For CoW2B2 (Immm), the question was which strain along [100] under uniaxial stress would bring the density to 14.80 g/cm³, within 0.01 g/cm³. Runs with PBEsol in VASP 6.6.1 were made to settle it. Runs could be carried out only at -1, -0.5, 0, +0.5 and +1 %, so the search was restricted to these settings.

The search started with a run at −0.5 %, which gave 14.77 g/cm³. At this stage the value was too low. It is known that stretching a crystal usually lowers its density. The search therefore continued with −1 %, and the result was 14.80 g/cm³. The result was close enough to 14.80 g/cm³, within the tolerance, and the search stopped here.